Which biaxial strain in the (001) plane brings the volume per atom of VIr (P4/mmm) to 14.12 Å³, within 0.01 Å³? Calculations with PBE, carried out in SIESTA 5.4.2, settle this. Only the settings -0.75, 0, +0.75 and +1.5 % can be computed.

At 0 %, the calculation yields 13.91 Å³. The current value is too low. Since stretching a crystal usually gives it more volume, the setting should move accordingly. The next run uses +0.75 %. Its value is 14.01 Å³. The last two runs define a straight line. It meets the target at roughly +1.57 %, so the next run is at +1.5 %. The value is 14.12 Å³. The result falls within the tolerance around the target. The search is complete after three runs.